We ask at which biaxial strain in the (0001) plane the density of ZnCdTe2 (P3m1) reaches 5.48 g/cm³, within 0.01 g/cm³. PBE calculations in Quantum ESPRESSO answer this. Calculations are available only at -2.4, -1.6, -0.8 and 0 %.

We start at -2.4 %. This gives 5.67 g/cm³. The value so far is too high. Since stretching a crystal usually lowers its density, the next run uses -1.6 %. It gives 5.60 g/cm³. The last two runs suggest, by a straight line, about -0.23 %. The closest setting we can use is 0 %. It yields 5.48 g/cm³. The result lies within the tolerance. The search ends after three runs.

The runs are summarized below in the order performed.

| strain (%) | density (g/cm³) |
|---|---|
| -2.4 | 5.67 |
| -1.6 | 5.60 |
| 0 | 5.48 |